# Finding a crystal with a target minimum direct gap among crystals that contain germanium

Among 9 crystals that contain germanium, we look for one whose minimum direct gap comes to 5.6 eV, with a tolerance of 0.2 eV. We compute the minimum direct gap candidate by candidate, using G0W0@PBEsol in VASP. The calculations use crystal structures that we relax beforehand with LDA. Each candidate comes with a known mean atomic mass, listed in the table below.

```
candidate  structure  mean atomic mass (u)
SiGeSe2S2         C2                    54
HfGeO4          Cmmm                    53
GeO2           Fd-3m                    35
Si2Ge3Sn        Imm2                    65
GeSnO3          Amm2                    48
MgZnGe2O6         R3                    33
SiGe            R-3m                    50
ZrGeO4          Pmmn                    38
GeO2          P3_221                    35
```

Among crystals that contain germanium, a higher mean atomic mass mostly goes with a smaller minimum direct gap, according to earlier results. This guides which candidate I pick next.

Our first calculation treats Si2Ge3Sn and gives a minimum direct gap of 1.0 eV. Since the last value is too low, the next candidate is ZrGeO4, with a lower mean atomic mass of 38 u. We obtain 2.7 eV. To raise the result, we look for a crystal with a lower mean atomic mass. MgZnGe2O6, at 33 u, gives 5.6 eV. This matches 5.6 eV within the tolerance, so the search ends here after three runs.